## Crystals of three elements: selection by effective electron mass

Which of 13 crystals of three elements has an effective electron mass of 0.445 mₑ within 0.010 mₑ? Candidates calculated in turn with PBE+D3 using VASP. Before the runs, all structures had been relaxed with PBE+D3(BJ). Minimum direct gap for each candidate, from earlier calculations:

| candidate | structure | minimum direct gap (eV) |
|---|---|---|
| InSb3S6 | R3m | 0.431 |
| Ga2TeSe | P3m1 | 0.316 |
| Ga6Se5S | Cm | 0.867 |
| GaIn3Se4 | P3m1 | 0.350 |
| SrIF | P4/nmm | 4.377 |
| In2PI | R3m | 1.160 |
| MgCdCl4 | C2/m | 4.105 |
| MgZnBr4 | P2/m | 3.402 |
| MgSbSe3 | R-3 | 1.078 |
| GaInS2 | P-6m2 | 1.040 |
| In3Se2S | Cm | 0.468 |
| CdPbTe2 | R3m | 0.879 |
| SnSeS | P3m1 | 1.245 |

Earlier results for crystals of three elements show that a larger minimum direct gap mostly goes with a larger effective electron mass. This guides the choice of candidates here.

1. Began with Ga2TeSe, which gives 0.073 mₑ.
2. This is too low, so the next candidate has a larger minimum direct gap: MgCdCl4, with 4.105 eV. It gives 0.449 mₑ.

This is the crystal sought. Search closed.